Finding the biaxial strain in the (11-20) plane at which Cr2O3 (R-3c) reaches a target volume per atom

Calculations with PBEsol in VASP 6.6.1 are used to find the biaxial strain in the (11-20) plane at which the volume per atom of Cr2O3 (R-3c) equals 9.40 Å³ within 0.01 Å³. The available settings are -0.5, 0, +0.5 and +1 %. No other setting can be run.

At 0 %, the first calculation gives 9.32 Å³.

It is known that stretching a crystal usually gives it more volume. Because the current value is too low, the next run used +0.5 % and obtained 9.36 Å³.

A straight line through the last two runs reaches the target at about +1.00 %. The nearest available setting, +1 %, gives 9.40 Å³.

Since the result is within the tolerance, the search ends.